The target is an electron affinity of 4.56 eV for InAs (zinc blende), with a tolerance of 0.04 eV. We vary the thickness of a film with (110) faces and compute each setting with LDA in GPAW 26.7.0. A relaxation with PBEsol precedes these calculations and fixes the structures. We restrict the calculations to the settings 4.3, 8.6, 12.9 and 17.2 Å, since the setup admits no others.

At 8.6 Å, the first calculation yields 4.34 eV.

We are below the target and do not yet know the direction, so we probe 12.9 Å. The result is 4.58 eV.

The result meets the target of 4.56 eV within the tolerance, so the search stops here.